**Locating the biaxial strain in the (001) plane at which MnFeCoPd (Amm2) reaches a set density**

We search for the biaxial strain in the (001) plane that brings the density of MnFeCoPd (Amm2) to 8.991 g/cm³, allowing 0.030 g/cm³, using PBE in VASP 6.6.1. Only the settings -3, -1.5, 0, +1.5 and +3 % can be computed, and the search is restricted to them.

Starting from 0 %, the calculation returns 8.643 g/cm³.

The current result is too low, and stretching a crystal usually lowers its density. The search accordingly continues with -3 % and obtains 8.975 g/cm³.

That meets the target of 8.991 g/cm³ within the tolerance. The search ends after two runs.